## Selecting among crystals that contain titanium by density of states near the Fermi level

The aim was to identify which of 12 crystals that contain titanium had a density of states near the Fermi level of 0.421 states/eV per atom within 0.030 states/eV per atom. Candidates were calculated one after the other with PBEsol in VASP 6.6.1.

Earlier calculations had provided the mean nearest-neighbour distance for every candidate, as summarised in the following table.

| candidate | mean nearest-neighbour distance (Å) |
|---|---|
| Ti4Pd3Ir (P4/mmm) | 2.690 |
| HfTi4C2N3 (R3m) | 2.138 |
| TiAlNi4 (F-43m) | 2.456 |
| Ti2CuSb3 (P-4m2) | 2.756 |
| TiGeSnC (P3m1) | 2.181 |
| TiPb2BiO6 (Fm-3m) | 2.159 |
| Ti2FeS4 (C2/m) | 2.294 |
| TiMoSi2 (Pmm2) | 2.601 |
| TiVCN (R3m) | 2.071 |
| HfTiC2 (P-6m2) | 2.171 |
| Ti2Al5W (P4/mmm) | 2.740 |
| TiTa2Nb2N5 (R-3m) | 2.165 |

Candidates were chosen according to earlier findings for crystals that contain titanium, in which a larger mean nearest-neighbour distance mostly accompanied a higher density of states near the Fermi level.

The first candidate was Ti4Pd3Ir, with a calculated density of states near the Fermi level of 1.305 states/eV per atom. The value lay above the target, and the search moved to a smaller mean nearest-neighbour distance. The candidate TiVCN, with a mean nearest-neighbour distance of 2.071 Å, gave 0.412 states/eV per atom. The result met the target of 0.421 states/eV per atom within the tolerance, and this crystal was taken as the one sought.